A target net spin moment per atom among crystals that contain tellurium

Task: among 11 crystals that contain tellurium, find one whose net spin moment per atom is 0.12 μB, within 0.01 μB. Candidates are computed one after another. We use LDA in SIESTA. All structures had been relaxed with PBE+D3(BJ) before this step.

The density of states near the Fermi level of every candidate is known from earlier calculations. It is shown below.

```
candidate         DOS within 0.2 eV of the Fermi level (states/eV per atom)
VMn2SbTe5 (P3m1)                                                       0.69
VTeSe (P3m1)                                                           0.67
ReWTeS3 (P3m1)                                                         0.47
NbVTe4 (P-6m2)                                                         0.75
VWTe2S2 (P-6m2)                                                        0.67
VMoTe2S2 (P3m1)                                                        0.37
VMoTeS3 (P3m1)                                                         0.49
VPtTe4 (P2/m)                                                          0.66
HfVPtTe6 (P3m1)                                                        0.51
VSbTe4 (P-6m2)                                                         0.56
HfVTe4 (P2/m)                                                          0.57
```

The choice rests on earlier results for crystals that contain tellurium. There, a higher density of states near the Fermi level mostly comes with a larger net spin moment per atom.

The first candidate is VMn2SbTe5. Its net spin moment per atom comes out as 1.28 μB. This is too high. So a crystal with a lower density of states near the Fermi level comes next. That is VMoTe2S2, with a density of states near the Fermi level of 0.37 states/eV per atom. It gives 0.11 μB. This crystal is the one we were looking for. The search ends.